Choice of the shear strain between [010] and [001] for a given mean nearest-neighbour distance of WMo2 (C2/m)

At which shear strain between [010] and [001] does the mean nearest-neighbour distance of WMo2 (C2/m) reach 2.703 Å, within 0.002 Å? We answer this with PBEsol calculations in the unnamed code. Calculations can be done at 0, +1.8, +3.6 and +5.4 % only.

At 0 %, the first run gives 2.715 Å. The first run used a setting at one end of the range. Its result was too high. Only settings on one side remain, so the next run uses +3.6 %. It gives 2.690 Å. A straight line through the last two runs reaches the target at about +1.7 %. The nearest available setting is +1.8 %. It gives 2.703 Å. The target is met within the tolerance, and the search is complete.